Solution: the pressure needed for a given mean nearest-neighbour distance of TiAl (P4/mmm)

The task is to find the pressure at which TiAl (P4/mmm) has a mean nearest-neighbour distance of 2.755 Å, to within 0.003 Å. The mean nearest-neighbour distance is calculated with LDA in SIESTA 5.4.2. We are restricted to runs at 0, 2, 4, 6 and 8 GPa.

The first run, at 0 GPa, gives 2.768 Å. It is known that pressure usually brings the atoms closer together. Since the value so far is too high, this points the search toward 4 GPa, and that setting gives 2.740 Å. The linear estimate from the last two runs is about 1.9 GPa. The closest setting we can use is 2 GPa, and there the result is 2.753 Å. Since this value lies within the tolerance, no further run is needed.